The aim here is to find the biaxial strain in its plane that gives SiGe2P3 (single layer) an electron affinity of 3.812 eV within 0.020 eV. All calculations were done with HSE06@PBE in GPAW. Prior to these calculations, the crystal structures were relaxed with PBE. Only 0, +1.5, +3 and +4.5 % can be used as settings.

I started at 0 %, which gives 3.656 eV. The value from the first run, taken at an end of the range, was too low. The settings left to try all lie on the same side of it. Of these, +3 % is next, with a result of 3.957 eV. A linear estimate from the last two points gives about +1.6 %, so I chose the nearest available setting, +1.5 %. This yields 3.806 eV. This falls within the tolerance, which ends the search after three runs.